# Screening crystals that contain scandium by density

Which of 11 crystals that contain scandium has a density of 5.197 g/cm³, within 0.200 g/cm³? Each candidate is calculated in turn. The calculations use r2SCAN in VASP. The mean atomic mass of every candidate is already known. It is listed below.

| candidate | structure | mean atomic mass (u) |
|---|---|---|
| ScBiO3 | P3m1 | 60.4 |
| ScB3N4 | Cm | 16.7 |
| Sc2TiBiO6 | R3 | 44.3 |
| ScPb2PO6 | P4/mmm | 58.6 |
| Sc2O3 | R-3c | 27.6 |
| YSc2AlN4 | Pmmm | 32.7 |
| Y2ScGaO6 | R3 | 38.8 |
| Rb2KScF6 | Fm-3m | 36.9 |
| Ca2ScNbO6 | P4/mmm | 31.4 |
| ScGaIn2N4 | C2/m | 50.0 |
| ScPd | CsCl type | 75.7 |

Among crystals that contain scandium, a higher mean atomic mass mostly goes with a higher density. Earlier results show this. The choice of candidate follows from it.

A first calculation for ScGaIn2N4 gives 7.157 g/cm³. Too high. The next pick is YSc2AlN4, whose mean atomic mass is lower, at 32.7 u. The result is 4.710 g/cm³. A linear estimate from the last two results points to a mean atomic mass near 36.1 u. The closest candidate left is Rb2KScF6, with 36.9 u. Its result is 3.330 g/cm³. For Rb2KScF6, the value went the wrong way. The rule of thumb failed here. The mean atomic mass alone does not decide. The search continues. With the result too low, the search turns to a higher mean atomic mass. Sc2TiBiO6, with 44.3 u, gives 5.855 g/cm³. A straight line through the last two results puts the target at a mean atomic mass of about 42.4 u. Of the remaining candidates, Y2ScGaO6 comes nearest, at 38.8 u. It gives 5.131 g/cm³. That is the crystal looked for. No further candidates are needed.